## Screening of crystals of two elements for a target minimum direct gap

Using VASP 6.6.1 and SCAN, the minimum direct gap of 12 crystals of two elements is calculated one candidate at a time until a value of 5.187 eV within 0.200 eV is found. Before these calculations, the structures were relaxed with LDA.

Values of mean atomic mass, already known, are tabulated for the candidates below.

| candidate | structure | mean atomic mass (u) |
|---|---|---|
| Ta2O5 | Cmmm | 63.1 |
| SiGe | Imm2 | 50.4 |
| ZrO2 | P4_2/nmc | 41.1 |
| Si3N4 | P6_3/m | 20.0 |
| GaSb | zinc blende | 95.7 |
| Ga2S3 | Imm2 | 47.1 |
| SiO2 | P4_32_12 | 20.0 |
| Rb2Te | P6_3/mmc | 99.5 |
| Al4C3 | R-3m | 20.6 |
| SiC | R-3m | 20.0 |
| SiC | R3m | 20.0 |
| Sn3N4 | P6_3/m | 58.9 |

Earlier results for crystals of two elements show that those with a higher mean atomic mass mostly have a smaller minimum direct gap. For crystals of two elements, this is used to guide the choice. The first candidate is ZrO2, with a calculated minimum direct gap of 4.714 eV. With the result too low, Al4C3 is calculated next, as its mean atomic mass of 20.6 u is lower. The value obtained is 2.334 eV. For Al4C3, the result departs from the target, against the expected tendency. This shows that more than the mean atomic mass is involved. The search proceeds. As the last value lies below the target, Si3N4, with a lower mean atomic mass of 20.0 u, follows. It yields 5.220 eV. This crystal is therefore the one sought, and the search ends after three runs.